The question is which of 10 crystals of space group P-6m2 that contain sulfur has a density of states near the Fermi level of 0.52 states/eV per atom, within 0.02 states/eV per atom. The density of states near the Fermi level is calculated for one candidate at a time with PBE in FLEUR. Prior to these calculations, the structures were relaxed with PBE+D3(BJ). The table below gives the known mean atomic mass of every candidate.

```
candidate  mean atomic mass (u)
TaWTe2S2                 114.02
VMoS4                     45.86
TaSnTe2S2                103.16
ReTeS                    115.29
TaTeS                    113.54
WSnSe2S2                  87.44
NbNiS4                    46.64
VReTe2S2                  92.75
ReMoSe2S2                 84.04
NbReS4                    67.89
```

The candidates were chosen with the help of a trend seen in earlier results for crystals of space group P-6m2 that contain sulfur: where the mean atomic mass is higher, the density of states near the Fermi level is mostly higher as well.

WSnSe2S2 is calculated first, and its density of states near the Fermi level comes out as 0.30 states/eV per atom. The result is below the target. TaTeS, whose mean atomic mass is higher (113.54 u), is calculated next, and 1.10 states/eV per atom is obtained. Fitting a straight line to the last two results gives a mean atomic mass of about 94.62 u. So VReTe2S2 is next, at 92.75 u. Its result is 0.52 states/eV per atom. Since the result lies within the tolerance of the target, the search among the crystals is ended here, after three runs.